We look for the biaxial strain in the (100) plane that brings the minimum optical phonon frequency of CuBSe2 (I-42d) to 60.71 cm⁻¹, allowing a deviation of 0.80 cm⁻¹. Each run uses r2SCAN in the unnamed code. Calculations can only be carried out at the following settings: -4.5, -3, -1.5 and 0 %.

The search begins with a run at 0 %, which gives 78.00 cm⁻¹. Next comes −1.5 %, which gives 73.95 cm⁻¹. It is chosen because the first run, made at the extreme setting, gave a value that was too high, so only settings on the opposite side are left to try. The direction was right, the step too short. A run at −3 %, further in the same direction, gives 68.41 cm⁻¹. A linear estimate based on the last two runs gives about −5.1 %. Running at the nearest setting, −4.5 %, yields 61.06 cm⁻¹. The search is therefore complete after four runs, with the result within the tolerance.